Among 16 point defects in crystals that contain aluminium, we look for a maximum gap near the Fermi level of 1.383 eV, to within 0.100 eV, running r2SCAN in the unnamed plane-wave code for one candidate after another.

Known values of the distance to the site's neighbours, from earlier calculations, for each candidate:

| candidate | crystal structure | defect | mean distance to neighbours (Å) |
|---|---|---|---|
| AlGaO3 | R32 | Hg-doped, cell of 40 atoms | 2.22 |
| ScAl2InN4 | I-4 | Sn-doped, cell of 32 atoms | 2.14 |
| Al2SbAs | P3m1 | 16.7% Zn | 2.50 |
| Al3Ga2Sb5 | C2 | Cd-doped, cell of 30 atoms | 2.78 |
| Sc4AlN5 | I4/m | C-doped, cell of 30 atoms | 2.20 |
| Al2InSbAs2 | P3m1 | 11.1% Se | 2.66 |
| AlGaBAs3 | P3m1 | Si-doped, cell of 54 atoms | 2.35 |
| Al3In3Sb5As | Pmm2 | Ga-doped, cell of 24 atoms | 2.60 |
| Al2O3 | R-3c | Zn-doped, cell of 40 atoms | 2.03 |
| Al3GaIn2N6 | P3m1 | C-doped, cell of 36 atoms | 2.01 |
| Ti2AlPt2P | R3m | Au-doped, cell of 24 atoms | 2.63 |
| ScAl2GaN4 | Pm | Mg-doped, +3% biaxial strain in the (010) plane, cell of 32 atoms | 2.07 |
| AlInAsP | Pmm2 | Si-doped, cell of 32 atoms | 2.50 |
| NbAlO4 | C2/m | 16.7% Ga | 1.97 |
| Y2ScAlN4 | R-3m | O-doped, cell of 32 atoms | 2.35 |
| Sc4Al2GaInN8 | P2/m | Zn-doped, cell of 32 atoms | 2.23 |

Earlier results for point defects in crystals that contain aluminium show that those with a larger distance to the site's neighbours mostly have a smaller maximum gap near the Fermi level. This guides the choice. A first calculation, for O-doped Y2ScAlN4, returns 0.748 eV. That is too low, so a crystal with a smaller distance to the site's neighbours is next: Hg-doped AlGaO3, whose distance to the site's neighbours is 2.22 Å. It gives 3.326 eV. Since the result exceeds the target, Zn-doped Sc4Al2GaInN8 follows, with a larger distance to the site's neighbours of 2.23 Å, and yields 1.362 eV. This is the crystal that was looked for. It meets 1.383 eV, and the search needed three runs.